At which biaxial strain in the (001) plane does the minimum direct gap of Nb2Pb2O7 (Fd-3m) hit 1.14 eV, within 0.01 eV? We find out by running r2SCAN calculations in VASP 6.6.1. All structures used here come from an earlier relaxation with PBE. For this study, runs are limited to -2.4, -1.6, -0.8 and 0 %, with nothing in between.

Starting point: 0 %, which gives 1.27 eV. Run one was already at the end of the range, and the value was too high. That leaves one direction to go, so the next run used -0.8 %. Result: 1.23 eV. A straight line through the last two runs reaches the target at about -2.60 %. The nearest available setting is -2.4 %, which gives 1.14 eV. Close enough to the target of 1.14 eV, so we are done after three runs.